Find which of 8 crystals that contain sulfur has a c-axis lattice thermal conductivity at 300 K within 0.10 W/(m K) of 0.89 W/(m K). Each candidate is calculated in turn, using r2SCAN+D3(BJ) in VASP. For every candidate the mean atomic mass is known in advance:

| candidate | structure | mean atomic mass (u) |
|---|---|---|
| ZrHfS4 | P-3m1 | 66.33 |
| HfSeS | P3m1 | 96.51 |
| WS2 | P6_3/mmc | 82.65 |
| ZrS2 | CdI2 type | 51.78 |
| HfS2 | CdI2 type | 80.87 |
| Zr2HfS6 | P-31m | 61.48 |
| MoS2 | P6_3/mmc | 53.36 |
| ZrHf2S6 | P-31m | 71.17 |

We are guided by earlier results for crystals that contain sulfur: where the mean atomic mass is higher, the c-axis lattice thermal conductivity at 300 K is mostly lower.

The first candidate is ZrHfS4. Its c-axis lattice thermal conductivity at 300 K comes out at 1.18 W/(m K). Too high. We therefore take ZrHf2S6, whose mean atomic mass is higher (71.17 u), and obtain 2.57 W/(m K). Contrary to the rule of thumb, ZrHf2S6 took the result further from the target. The mean atomic mass alone does not decide the matter, and we go on. Since the value exceeds the target, we choose a higher mean atomic mass: HfSeS (96.51 u), which gives 0.91 W/(m K). This crystal therefore meets the requirement, which ends the search.